# Finding a crystal with a chosen density of states near the Fermi level among crystals that contain cobalt

Among 10 crystals that contain cobalt, I looked for one with a density of states near the Fermi level of 0.72 states/eV per atom, within 0.02 states/eV per atom. I calculated the density of states near the Fermi level with TPSS in Quantum ESPRESSO, one candidate at a time. The geometries were relaxed with PBEsol in a separate step before I ran these calculations. The mean atomic mass of each candidate was already known. I list it below.

```
candidate     structure  mean atomic mass (u)
CoSi          CsCl type                    44
CoSi               Pmmn                    44
Co2NiPtSi4           Pm                    60
CoSi           P6_3/mmc                    44
CoSi        zinc blende                    44
FeCo             P2_1/m                    57
CoRh               Cmcm                    81
TaCoRuMo           Pmmm                   109
CoSi          NiAs type                    44
TiTaCo6           P-6m2                    73
```

The choice of candidates follows earlier results for crystals that contain cobalt: there, those whose mean atomic mass is higher mostly have a density of states near the Fermi level that is higher as well.

For the first candidate, TaCoRuMo, I obtained 1.01 states/eV per atom. The value lies above the target, so I went on to TiTaCo6, whose mean atomic mass is lower (73 u). It gave 1.03 states/eV per atom. With TiTaCo6 the value moved away from the target, which the rule of thumb did not predict. The mean atomic mass is not the whole story, and I continued. To bring the value down, I turned to a crystal with a lower mean atomic mass. That was CoSi (CsCl type), at 44 u, which gave 0.73 states/eV per atom. Since this result is within the tolerance, I stopped here. This is the crystal the search was for.